Goal: find the strain along [100] under uniaxial stress at which the mean nearest-neighbour distance of SiGeO4 (Cmmm) reaches 1.818 Å, within 0.001 Å. We run revPBE+D3(BJ) calculations in Quantum ESPRESSO. The only settings we can calculate are -1.6, -0.8, 0, +0.8 and +1.6 %.

The run at 0 % gives 1.810 Å. We know that stretching a crystal usually moves its atoms apart. With the value too low, the next setting is +0.8 %, and it returns 1.815 Å.

Drawing a straight line through the last two points puts the target near +1.28 %. At +1.6 %, the nearest option, we obtain 1.819 Å. This meets the target of 1.818 Å, so no further runs are needed.